Calculations with r2SCAN, performed in VASP, are used to find the strain along [110] under uniaxial stress that brings the density of Ti2TaNbRu4 (P4/mmm) to 10.586 g/cm³ within 0.006 g/cm³. Runs can be carried out at -2, -1, 0, +1 and +2 % and at no other settings.

The initial run is performed at +2 % and gives 10.559 g/cm³.

Because stretching a crystal usually lowers its density, and the current value is too low, the search was moved to +1 %. There, 10.582 g/cm³ was obtained. This result meets the target within the tolerance. The search was accordingly concluded, two runs having been made in all.